Search over biaxial strain in the (111) plane for Cr4AlCuS8 (F-43m). Target density: 3.73 g/cm³ within 0.01 g/cm³. Each run is a PBE calculation in VASP 6.6.1. Calculations can be done for -1, -0.5, 0, +0.5 and +1 % and for no other settings.

First setting +0.5 %. The value comes out as 3.71 g/cm³. Stretching a crystal usually lowers its density. The value so far is too low. So -0.5 % is tried next. It gives 3.75 g/cm³.

A straight line through the last two runs reaches the target at about 0.00 %. The nearest available setting is 0 %. It gives 3.73 g/cm³. 0 % gives 3.73 g/cm³, which meets the target. Three runs were needed.